This memo describes a search for the biaxial strain in the (001) plane at which Hf2NiPtSi4 (Pm) has a volume per atom of 14.83 Å³, with a tolerance of 0.02 Å³. The calculations use r2SCAN in VASP 6.6.1. Only the following settings can be evaluated: -1.5, -0.75, 0, +0.75 and +1.5 %.

At +1.5 %, the initial run gives 14.87 Å³. With the result too high, the next setting is chosen on the side indicated by physics: stretching a crystal usually gives it more volume. The run at 0 % returns 14.69 Å³.

The target falls between the runs at 0 % and +1.5 %. The next run is therefore placed at +0.75 % and gives 14.78 Å³. The search ends without a setting that satisfies the tolerance. Between the adjacent settings +0.75 % and +1.5 % the result crosses 14.83 Å³, but neither value is close enough. Of the two, +1.5 % comes closest with 14.87 Å³. Interpolating linearly, the target would be reached at about +1.17 %.